Finding the pressure that gives Si3Ge3N8 (Cc) the wanted band gap

The question here is what pressure brings the band gap of Si3Ge3N8 (Cc) to 3.95 eV, to within 0.04 eV. Calculations with PBE in GPAW answer it. The geometries used here were relaxed with r2SCAN first. For this check, the available settings are 0, 5, 10 and 20 GPa, so the answer has to come from one of those.

The first calculation, at 20 GPa, gives 4.29 eV. The value from the first run is too high, and that run used the end setting of the range. So the only settings worth trying are on the opposite side. With 5 GPa the result is 3.74 eV. The last two runs, joined by a straight line, hit the target at roughly 10.7 GPa. 10 GPa is the nearest setting I can use, and it gives 3.95 eV. With 3.95 eV at 10 GPa, the target is met. The search took three runs in all.